We want the biaxial strain in the (100) plane at which Si7Ge3 (Cm) has a mean nearest-neighbour distance of 2.4400 Å, to within 0.0020 Å, and we find it with GFN1-xTB calculations in tblite. Results can be obtained for -2, -1, 0, +1 and +2 % and nothing in between.

At 0 %, the first calculation comes out at 2.4331 Å. Physics gives a clear hint here, since stretching a crystal usually moves its atoms apart. As the value so far is too low, the next step is +2 %, which yields 2.4453 Å. The last two runs, joined by a straight line, reach the target at roughly +1.1 %. So the next run is at +1 %, the nearest setting available, giving 2.4398 Å. That is close enough, and the search ends.